Matching a required maximum zone-centre phonon frequency without LO shift within crystals of space group Pmmm that contain oxygen

The question is which of 12 crystals of space group Pmmm that contain oxygen has a maximum zone-centre phonon frequency without LO shift of 725.93 cm⁻¹, within 10.00 cm⁻¹. I calculate the maximum zone-centre phonon frequency without LO shift with MACE-MPA-0 in MACE, one candidate at a time. The table below lists the mean nearest-neighbour distance of each candidate from earlier calculations.

```
candidate   mean nearest-neighbour distance (Å)
Sr2ScMnO5F                                 2.12
ZrHfSn2O8                                  2.10
HfIr2WO8                                   2.04
TaNbO4                                     2.02
HfNb3O8                                    2.06
CaPdSO                                     2.33
MgZnSn2O4                                  2.15
Ba2LaAu3O7                                 2.24
BaSrTiNbO6                                 2.19
MgCuSO                                     2.16
HfIrRu2O8                                  2.01
Sr2MnAlO5F                                 2.07
```

Earlier results for crystals of space group Pmmm that contain oxygen show that those with a larger mean nearest-neighbour distance mostly have a lower maximum zone-centre phonon frequency without LO shift. This relation guides the choice among the candidates. For Sr2MnAlO5F, the first candidate, I get 545.89 cm⁻¹. Since the result is below the target, I picked a crystal with a smaller mean nearest-neighbour distance: HfIrRu2O8, at 2.01 Å. It gives 730.65 cm⁻¹. This crystal meets the criterion, so I stopped after two runs.